## Finding the biaxial strain in the (100) plane that gives VAsCl (Amm2) the wanted volume per atom

The question is simple to state: what biaxial strain in the (100) plane gives VAsCl (Amm2) a volume per atom of 16.4 Å³, to within 0.1 Å³? Calculations with PBE+D3(BJ) in GPAW provide the answer. The settings at which I am able to carry out runs are -4.5, -3, -1.5 and 0 %.

At 0 % the calculation gives 17.6 Å³. My result is too high at this point. Since stretching a crystal usually gives it more volume, the next setting should be -3 %. It gives 16.9 Å³. A straight line through the last two runs reaches the target at about -5.1 %. The nearest setting available is -4.5 %, which gives 16.4 Å³. The result is close enough to the target, so I end the search after three runs.